For ReO3 (ReO3 type), the biaxial strain in the (110) plane is sought at which the Fermi velocity comes to 8.616 ×10⁵ m/s, with a tolerance of 0.009 ×10⁵ m/s. Each run uses PBEsol as implemented in FLEUR. The available runs are restricted to the settings 0, +0.5, +1 and +1.5 %.

A first calculation at 0 % gives 8.668 ×10⁵ m/s. Because the initial run was made at the extreme setting and its value was too high, the search could continue in one direction only. At +0.5 % the value is 8.612 ×10⁵ m/s. This meets the target within the tolerance, and the search is concluded. From interpolation between the runs, exactly 8.616 ×10⁵ m/s corresponds to a setting of about +0.464 %.